Search among 11 films that contain sodium for an ionisation energy of 7.50 eV, tolerance 0.10 eV. Each candidate run separately with PBE in the unnamed plane-wave code. The table lists the band gap for each candidate. These values come from earlier calculations.

| candidate | crystal structure | film | band gap (eV) |
|---|---|---|---|
| Na4MgTe2Cl2(100) | I4/mmm | 5.9 Å | 2.028 |
| Na5La3Dy2O10(110) | – | 8 Å, Dy at the surface | 0.415 |
| K2NaAlAs2(010) | Ibam | 22.7 Å | 0.791 |
| Na2Nb2SeO5(10-11) | – | 9 Å, Se at the surface | 2.464 |
| Na3LiI4(10-10) | R-3m | 6.5 Å | 1.910 |
| NaLaSeO(11-20) | R3m | 8.0 Å | 2.350 |
| NaBiS2(11-20) | R-3m | 16.3 Å | 1.589 |
| NaSnP(11-20) | P6_3mc | 7.9 Å | 0.958 |
| NaHClF(11-20) | R3m | 4.1 Å | 5.302 |
| NaCuCl2(11-20) | P3m1 | 6.1 Å | 2.205 |
| NaGe2N3(110) | Cmc2_1 | 10.1 Å | 1.882 |

For films that contain sodium, a larger band gap mostly goes with a higher ionisation energy. That is from earlier results. We use it to pick the next candidate.

First calculation, K2NaAlAs2(010): 2.03 eV. Too low a result points to a larger band gap, and Na2Nb2SeO5(10-11), at 2.464 eV, is calculated next, yielding 6.22 eV. This is below the target, so a crystal with a larger band gap is next: NaHClF(11-20), with 5.302 eV. It gives 7.47 eV. This crystal is the one we wanted. Search done after three runs.